The target is a uniaxial stress of −1.24 GPa for TiAu4 (I4/m), within 0.10 GPa. The setting to vary is strain along [100] under uniaxial stress. Each run uses r2SCAN in the unnamed code. The settings at which a calculation may be performed are restricted to -1.5, -0.75, +0.75 and +1.5 %.

At +1.5 %, the first run yields 1.17 GPa.

So far the result was too high. It is known that more stretching needs more tensile stress. That pointed to +0.75 % as the next setting. The run gave 0.61 GPa.

The last two runs give a straight line. That line hits the target at roughly −1.73 %. So the next run is at −1.5 %. It yields −1.23 GPa.

At −1.5 % the value is −1.23 GPa. That is within the tolerance. The search is done after three runs.